This search looks for the strain along [110] under uniaxial stress that brings the transverse strain of GePbC2 (P-4m2) to -0.56 % (tolerance 0.06 %). Calculations use PET-OMat-S in UPET. The available settings are limited to -2, -1, +1 and +2 %, and the answer must be sought among these.

First run at -1 %: 0.28 %.

The value so far is too high. Since a crystal that is stretched in one direction usually shrinks across it, the next run uses +2 %, which gives -0.56 %.

This falls within the tolerance of the target, and the search ends after two runs.